### Screening crystals that contain gallium for a target Young's modulus

The question is which of 12 crystals that contain gallium reaches a Young's modulus of 143 GPa, within 7 GPa. We answer it by calculating one candidate after the other with PBEsol in VASP 6.6.1.

Earlier calculations have already provided the formation energy for all candidates. They are collected in the following table.

```
candidate,structure,formation energy (eV/atom)
GaN,NiAs type,-0.05
ZrGaAu,half-Heusler,-0.59
GaIn3P4,Pmm2,-0.24
YTiGa,P4/nmm,-0.44
GaInBiAs,P-4m2,-0.04
AlGa2Sb3,Imm2,-0.11
GaB2N3,Imm2,-0.92
GaIn3N4,P-43m,-0.14
TaGaO4,I4_1/amd,-2.44
Ga2BiAs,P3m1,-0.05
Al2GaSb2As,Imm2,-0.18
Ga2Ru,Fddd,-0.44
```

For crystals that contain gallium, earlier results suggest that formation energy and Young's modulus mostly move in opposite directions. A candidate with a higher formation energy is therefore likely to have a lower Young's modulus, and we choose accordingly.

The search opens with Al2GaSb2As. Its Young's modulus is 81 GPa. This is too low, so we turn to a crystal with a lower formation energy: YTiGa, whose formation energy is -0.44 eV/atom. It gives 96 GPa. The result is below the target. We therefore try ZrGaAu, with a lower formation energy of -0.59 eV/atom, and obtain 139 GPa. The search is finished, since this crystal comes close enough to 143 GPa. It took three runs.